Finding the biaxial strain in the (0001) plane at which ZnS (wurtzite) reaches a chosen volume per atom

The aim is a volume per atom of 20.5 Å³ for ZnS (wurtzite), within 0.1 Å³, by changing the biaxial strain in the (0001) plane. Each setting was calculated with PET-OMat-S, using UPET 0.3.1. Since the calculations can only be done at 0, +1, +2 and +3 %, the question really comes down to which of these settings gets closest.

The first run, at +2 %, gives 20.8 Å³. The current result is too high, and stretching a crystal usually gives it more volume. Putting those two together, the next setting to try was 0 %. It gave 20.2 Å³. From the last two runs, a linear estimate gives about +1.0 %. Taking the nearest available setting, +1 %, the result is 20.5 Å³. This is close enough to the target of 20.5 Å³, and the search ends after three runs.